The question is at which pressure the volume per atom of BaO (NiAs type) reaches 18.54 Å³, within 0.20 Å³. Calculations with rigid-ion Morse in LAMMPS 22 Jul 2025 answer it. Runs are available only at the following settings: 0, 4, 8, 12 and 16 GPa.

A first calculation at 0 GPa yields 20.89 Å³.

It is known that pressure lowers the volume per atom. The value reached so far is too high. The next run therefore uses 4 GPa. Its result is 19.61 Å³.

The last two runs define a straight line. It meets the target at about 7.3 GPa. At 8 GPa, the nearest setting, the value is 18.67 Å³.

This value counts as a match for the target of 18.54 Å³. The search ends here.